Using PET-OMAD-S in UPET, I searched for the pressure at which AlSb (zinc blende) has an elastic constant C11 of 86.9 GPa, within 1.0 GPa. Calculations are possible at 0, 2, 4 and 6 GPa only, and at no other setting.

I started at 0 GPa, which gives 74.4 GPa. My first run used a setting at one end of the range, and its value came out too low. That leaves only the settings on one side, so I ran 4 GPa next. It gives 89.9 GPa. The target lies between the results at 0 GPa and 4 GPa, so I ran 2 GPa, which lies between them. It gives 87.3 GPa. With this result the search is finished, after three runs in total.